Matching a target band gap within crystals that contain aluminium

Which of 12 crystals that contain aluminium has a band gap of 7.803 eV within 0.100 eV? The band gap is calculated with mBJ in VASP, one candidate at a time. The calculations use structures previously relaxed with PBEsol. Each candidate's mean atomic mass, already known, is listed in the table.

```
candidate     structure  mean atomic mass (u)
Al3Ga5In2N10         Pm                    40
AlGaInSb3          P3m1                    96
AlB2AsP2          I-4m2                    31
AlBSb2            P-4m2                    70
TaAlO4           I4_1md                    45
Sc5AlN6            P2/m                    28
ScAlFe2O6            R3                    28
YSc4Al2N7            Cm                    30
AlGa2In4As7          C2                    82
AlBAs2            P-4m2                    47
AlGa2BN4             Pm                    29
Al2O3              R-3c                    20
```

Among crystals that contain aluminium, a higher mean atomic mass has mostly gone with a smaller band gap in earlier results. The choice is guided by this.

The search begins with AlGaInSb3, with a band gap of 0.511 eV.

The value falls short of the target, so Al2O3, with a lower mean atomic mass of 20 u, comes next and gives 7.851 eV.

This is the crystal sought, and the search ends.